We run VASP with r2SCAN on AlCu (Pmmn) and change the biaxial strain in the (010) plane until the mean nearest-neighbour distance lands on 2.5376 Å, within 0.0040 Å. Here the calculations cover 0, +1.2, +2.4 and +3.6 % and no other settings.

Running first at 0 %, we get 2.5047 Å. Right now we are too low. Here the physics helps: stretching a crystal usually moves its atoms apart. That points us to +1.2 %, which gives 2.5303 Å. We're heading the right way and need to go further, so we run +2.4 % and get 2.5503 Å. No setting does the job. The neighbours +1.2 % and +2.4 % bracket 2.5376 Å, but both miss the tolerance. Of the two, +1.2 % gets nearest, with 2.5303 Å. Interpolating linearly between them, we would hit 2.5376 Å at about +1.6 %.